### Minimum direct gap across sheets that contain selenium: a screening study

Which of the 13 sheets that contain selenium reaches a minimum direct gap of 0.777 eV, within 0.040 eV? To answer this, r2SCAN+D3(BJ) calculations in VASP 6.6.1 are run for one candidate at a time.

For each candidate, the mean nearest-neighbour distance is already known from earlier calculations:

```
candidate                       form  mean nearest-neighbour distance (Å)
Sb4Te2Se3S              single layer                                 2.84
WSe2                    single layer                                 2.53
BiSb3Te2Se4                 3 layers                                 2.82
WMo2Se6                 single layer                                 2.53
ZrSeS2                  single layer                                 2.39
PtSe2                       2 layers                                 2.51
BiSbSe3      turned 180°, Se over Sb                                 2.85
Al4TeSeS2               single layer                                 2.37
AlSe                        3 layers                                 2.45
Hf4TiSe10                   2 layers                                 2.63
In2SeS                      4 layers                                 2.58
HfTeSe       turned 180°, Se over Hf                                 2.74
ZrSnSe2S2               single layer                                 2.60
```

In earlier results for sheets that contain selenium, the minimum direct gap is mostly smaller where the mean nearest-neighbour distance is larger. This is used to choose the next candidate.

The search opens with PtSe2, which gives 1.186 eV.

Too high. Next comes Hf4TiSe10, whose mean nearest-neighbour distance is larger, at 2.63 Å, and its result is 0.395 eV.

According to a straight line through the last two points, a mean nearest-neighbour distance of about 2.57 Å should meet the target. The closest remaining choice, In2SeS at 2.58 Å, gives 1.306 eV.

Drawing a straight line through the two latest results gives a mean nearest-neighbour distance of about 2.61 Å. Among the remaining crystals, ZrSnSe2S2 (2.60 Å) is nearest, with a result of 0.791 eV.

Its value matches the target of 0.777 eV within the tolerance, so the search ends here.